Calculations with PET-OMat-S in UPET 0.3.1 are used to find the pressure at which the density of TaNb4Ru5 (P2/m) equals 11.15 g/cm³ to within 0.02 g/cm³. Only the settings 0, 2.5, 5 and 7.5 GPa were available for the runs.

The first run, at 0 GPa, gives 10.91 g/cm³. It is known that pressure raises the density. With the present value too low, the next run therefore uses 2.5 GPa, which yields 11.03 g/cm³. Drawing a straight line through the last two results puts the target at about 5.0 GPa, so the next run is at 5 GPa, the nearest setting available. It gives 11.14 g/cm³. Since this result is close enough to the target of 11.15 g/cm³, the search ends.